### Which of the crystals with the wurtzite structure has the wanted density

PBE+D3(BJ) calculations in GPAW 26.7.0 are run one candidate at a time to find which of 9 crystals with the wurtzite structure has a density of 5.7 g/cm³, within 0.2 g/cm³. The mean atomic mass of each candidate is already known and is listed below.

| candidate | mean atomic mass (u) |
|---|---|
| AuSe | 138.0 |
| ZnS | 48.7 |
| MgTe | 76.0 |
| AlAs | 51.0 |
| HgSe | 139.8 |
| InSb | 118.3 |
| AlP | 29.0 |
| ZnO | 40.7 |
| HgTe | 164.1 |

The choice is guided by earlier results for crystals with the wurtzite structure: those with a higher mean atomic mass mostly have a higher density.

AlAs is the first candidate. Its density is 3.7 g/cm³. Since the result is too low, MgTe is chosen for its higher mean atomic mass (76.0 u). It gives 3.8 g/cm³. InSb follows, as its mean atomic mass of 118.3 u is higher and the last result was too low. The result is 5.7 g/cm³. With the target of 5.7 g/cm³ met within the tolerance, this crystal is the one that was looked for.